Target: a bulk modulus of 182.70 GPa, within 6.00 GPa. Candidates: 12 crystals that contain hafnium. Method: PET-OMat-S in UPET, one calculation at a time.

Below is the formation energy for each candidate, taken from earlier calculations.

```
candidate   structure  formation energy (eV/atom)
ZrHfNbN3         P3m1                      -1.537
ZrHfTi2N4      P4/mmm                      -1.754
HfNiPt2Si4         Pm                      -0.506
HfZn2Al        P4/mmm                      -0.318
HfCrN2           P3m1                      -0.922
ZrHfTi2N2        Cmmm                      -1.317
Hf2Ti2ZnAu         Cm                      -0.286
HfFe4Mo        P6_3mc                      -0.114
HfTiSi4          F222                      -0.484
HfTi5Ge4         P4/m                      -0.649
HfSi4GeN8          P1                      -0.882
Zr2HfN3          Immm                      -1.819
```

Earlier data on crystals that contain hafnium help here. Those with a higher formation energy tend to have a lower bulk modulus. So the formation energy points to the next candidate.

First candidate: HfNiPt2Si4, giving 141.62 GPa. The result is below the target. So the next pick is HfSi4GeN8, with a lower formation energy of -0.882 eV/atom. It gives 176.18 GPa. From the last two results, a straight line gives a formation energy of about -0.953 eV/atom. The candidate HfCrN2, at -0.922 eV/atom, is nearest. It gives 130.92 GPa. For HfCrN2 the value went the wrong way. The rule of thumb failed here. The formation energy is not the only factor. The search continues. Since the result is too low, the next candidate has a lower formation energy. This is ZrHfNbN3, with -1.537 eV/atom. Its result: 254.88 GPa. A straight line through the last two results puts the target at a formation energy of about -1.179 eV/atom. Of the candidates left, ZrHfTi2N2 comes nearest, at -1.317 eV/atom. It gives 185.90 GPa. The result is within the tolerance. The search ends with this crystal.